The effective electron mass of crystals that contain selenium: a search for a given value

Among 11 crystals that contain selenium, a crystal with an effective electron mass of 0.304 mₑ within 0.020 mₑ is sought. The candidates are calculated one after another with PBE in Quantum ESPRESSO.

As a starting point, the minimum direct gap of each candidate, as determined in earlier calculations, is shown below.

```
candidate,structure,minimum direct gap (eV)
Pb2SeS,R3m,1.22
Mg2Hg3SeS4,R3m,0.32
Zn5SeS4,R3m,1.45
Zn4Te3Se,R3m,0.61
NaScSe2,R-3m,1.92
Zn3Te2Se,P3m1,0.54
TlBiSeS,C2/m,0.42
Bi2Se3,Pnma,0.95
CsInTeSe,Fmmm,1.52
NaBiSeS,Pmn2_1,0.98
Ge2SnTe2Se,P3m1,0.53
```

The choice of candidates was guided by earlier results for crystals that contain selenium, according to which those with a larger minimum direct gap mostly show a larger effective electron mass.

The first crystal examined is Zn4Te3Se, and its effective electron mass is 0.084 mₑ.

The result lies below the target. Accordingly, Pb2SeS, whose minimum direct gap of 1.22 eV is larger, is calculated next and gives 0.502 mₑ.

A straight-line estimate through the latest two results gives a minimum direct gap of about 0.93 eV. Of the candidates not yet calculated, Bi2Se3 lies nearest, at 0.95 eV, and yields 0.269 mₑ.

Linear estimation based on the previous two results points to a minimum direct gap of about 0.99 eV. Accordingly, NaBiSeS, with 0.98 eV, is calculated next, giving 0.316 mₑ.

This crystal meets the target within the tolerance and is thus the one being looked for.